Our target is a lattice parameter a of 5.8037 Å for K2InAuI6 (P4/mmm), with a tolerance of 0.0200 Å. The quantity to vary is the pressure. Calculations are done with SevenNet-0 in SevenNet. Only the settings 0, 2, 4 and 6 GPa are available for the calculations.

Start with a run at 0 GPa. This gives 5.9729 Å. Physics helps here: pressure usually shortens the lattice parameters. The current value is too high. So we move to 4 GPa. Its result is 5.6907 Å. The linear estimate is 2.4 GPa. Of the available settings, 2 GPa is nearest. It yields 5.8063 Å. The tolerance is met. The search took three runs.